At which biaxial strain in the (100) plane does the band gap of BaZr2PbO6 (Amm2) reach 6.175 eV, within 0.030 eV? Calculations with GLLB-SC in GPAW 26.7.0 answer this. The crystal structures had been relaxed with PBEsol before these calculations. Runs are possible only at the following settings: -3, -2, -1 and 0 %.

Starting at 0 % gives 6.384 eV. The result of the first run, made at an end of the range, is too high. Only settings on one side are left, and -1 % comes next, giving 6.360 eV.

Not far enough yet. A run further on, at -2 %, yields 6.245 eV. By a straight line through the last two runs, the target lies near -2.6 %. At -3 %, the nearest available setting, the result is 6.111 eV. Between the neighbouring settings -3 % and -2 % the result passes 6.175 eV without either coming within the tolerance. The nearest result is 6.111 eV, for -3 %. A straight line between the two gives the target at about -2.5 %.